The target was a mean nearest-neighbour distance of 2.553 Å, within 0.002 Å, for Mg2Zn2Te3S (Pm), to be reached by choosing the biaxial strain in the (001) plane. The calculations were done with PET-OMAD-S in UPET. No runs were possible at settings other than -0.8, 0, +0.8 and +1.6 %.

The first run, at 0 %, gave 2.550 Å. At this point the result was too low. It is known that stretching a crystal usually moves its atoms apart, so the search moved to +1.6 %. This gave 2.565 Å. The target lay between the results at 0 % and +1.6 %, so the next run was at +0.8 %, between them. It gave 2.558 Å. Between the adjacent settings 0 % and +0.8 %, the result passed through 2.553 Å without either value landing within the tolerance. The recorded best was 0 %, with 2.550 Å. On a straight line between the two results, the target would be reached at about +0.30 %.